The aim is a density of 6.19 g/cm³ for GaN (wurtzite), within 0.01 g/cm³, and the setting to vary is the strain along [1-100] under uniaxial stress. Each run is a PBEsol calculation in Quantum ESPRESSO. The runs I have available cover -2.4, -1.2, 0, +1.2 and +2.4 % and nothing in between.

At +1.2 % I obtain 6.07 g/cm³. So far the result is too low, and I know that stretching a crystal usually lowers its density. That points me to 0 %. It gives 6.11 g/cm³. A linear estimate based on the last two runs points to about -2.4 %. At -2.4 %, the nearest available setting, the result is 6.18 g/cm³. That is within the tolerance, so I stop here.